Target minimum optical phonon frequency for AlN (wurtzite) through adjustment of the biaxial strain in the (0001) plane

For AlN (wurtzite), we search for the biaxial strain in the (0001) plane that brings the minimum optical phonon frequency to 254.6 cm⁻¹ within 0.6 cm⁻¹. Each run is an r2SCAN calculation in the unnamed code. We can run the calculation at 0, +1, +2 and +3 %, and at no other setting.

The first run, at 0 %, gives 249.3 cm⁻¹.

Since the first run, at the very edge of the range, fell short of the target, the search could only move one way. The run at +2 % followed and returned 255.9 cm⁻¹.

The runs at 0 % and +2 % fall on either side of the target. We therefore run at +1 %, between them, and get 252.8 cm⁻¹.

Neither +1 % nor +2 % gives a result within the tolerance, although the target of 254.6 cm⁻¹ lies between them and they are adjacent among the available settings. The closer of the two is +2 %, with 255.9 cm⁻¹. Drawing a straight line between their results gives an estimate of about +1.6 % for the target.